### Searching over biaxial strain in the (001) plane for a target band gap in Sr2HfTiO6 (I4/m)

The task is to find the biaxial strain in the (001) plane at which Sr2HfTiO6 (I4/m) has a band gap of 2.564 eV. A result within 0.009 eV counts. We use PBE in CP2K. We can only run the calculation at a fixed set of settings. These are 0, +0.75, +1.5 and +2.25 %.

Our starting point is 0 %. There the value is 2.628 eV.

The first run sat at the edge of the available settings. Its result was too high, so every remaining candidate lies on one side. We try +0.75 % and get 2.584 eV.

The value improved but has not reached the target. We push on to +1.5 %. This gives 2.541 eV.

No setting reaches the target. The target of 2.564 eV lies between the results for +0.75 % and +1.5 %, which are neighbours, but neither is within the tolerance. The closest is +0.75 %, with 2.584 eV. A straight line between the two results reaches the target at about +1.10 %.